For ZnCdFeNi (Pmm2), the question was which biaxial strain in the (001) plane would bring the Fermi velocity to 3.55 ×10⁵ m/s, within 0.01 ×10⁵ m/s. Runs with revPBE in SIESTA were made to settle it. Before these calculations, the crystal structures had been relaxed with PBE. Runs could be carried out only at -2.4, -1.2, 0, +1.2 and +2.4 %, so the search was restricted to these settings.

The search started with a run at 0 %, which gave 3.47 ×10⁵ m/s. Too low, but one run alone did not reveal which way to move. A run at +2.4 % followed and gave 3.21 ×10⁵ m/s. A straight line through the last two runs reached the target at about -0.7 %. The nearest available setting was -1.2 %, which gave 3.55 ×10⁵ m/s. With the result inside the tolerance around the target of 3.55 ×10⁵ m/s, the search finished after three runs.